The question here is at which biaxial strain in the (10-10) plane the volume per atom of Ni3Pb2Se2 (R-3m) reaches 18.00 Å³, to within 0.02 Å³. We answer it with PBEsol calculations in VASP. Only the settings -1.5, -0.75, 0, +0.75 and +1.5 % are available for runs.

A first calculation at +0.75 % yields 18.34 Å³. As stretching a crystal usually gives it more volume, and the result so far is too high, 0 % is tried next. It yields 18.22 Å³. Drawing a straight line through the last two results puts the target at roughly -1.37 %. We therefore run at -1.5 %, the closest setting available, and get 18.00 Å³. The result lies within the tolerance, which ends the search after three runs.